# The biaxial strain in the (11-20) plane at which Al3Ga2Sb2As3 (R3m) reaches a given density

At which biaxial strain in the (11-20) plane does the density of Al3Ga2Sb2As3 (R3m) reach 4.47 g/cm³, within 0.01 g/cm³? Calculations with PBEsol in VASP 6.6.1 answer this. Calculations are available only at the following settings: 0, +1, +2 and +3 %.

A first calculation at 0 % yields 4.51 g/cm³. It helps here to recall that stretching a crystal usually lowers its density. The value obtained so far is too high, so the next run uses +2 %, on the side this indicates, and yields 4.39 g/cm³. A straight line through the last two runs reaches the target at about +0.7 %. The nearest setting available is +1 %, which gives 4.45 g/cm³. Here the search finds no suitable setting. The target of 4.47 g/cm³ falls between the results for 0 % and +1 %, yet both miss it by more than the tolerance. The best available choice is +1 %, with 4.45 g/cm³. Linear interpolation between the two results suggests the target would be met at about +0.7 %.